At which biaxial strain in the (001) plane does Ba2Sr2Si5Sn3 (Cm) reach a volume per atom of 28.475 Å³, within 0.030 Å³? I worked this out with PBE calculations in VASP 6.6.1. The setup allows runs at -3, -2, -1 and 0 %, but not at any other setting.

At 0 %, the first result was 28.900 Å³.

With the current value too high, and given that stretching a crystal usually gives it more volume, the sensible next step was -1 %. It produced 28.650 Å³.

From a linear estimate through the last two runs, the target should be at about -1.7 %. At -2 %, the nearest available setting, the result was 28.477 Å³.

This lands close enough to the target of 28.475 Å³, and the search ended after three runs.